# Search over share of Fe replaced by Co for a chosen lattice parameter c of Fe2Si (P-3m1)

At which share of Fe replaced by Co does the lattice parameter c of Fe2Si (P-3m1) come to 4.8326 Å, within 0.0030 Å? The search answers this with CHGNet 0.3.0 calculations in the chgnet package. Calculations are available only at 0, 50, 75 and 100 %.

Run 1 is at 75 % and gives 4.8787 Å. This is above the target. A second point is needed to see the trend. At 50 % the value is 4.8319 Å. The result matches the target of 4.8326 Å within the tolerance. No further run is needed.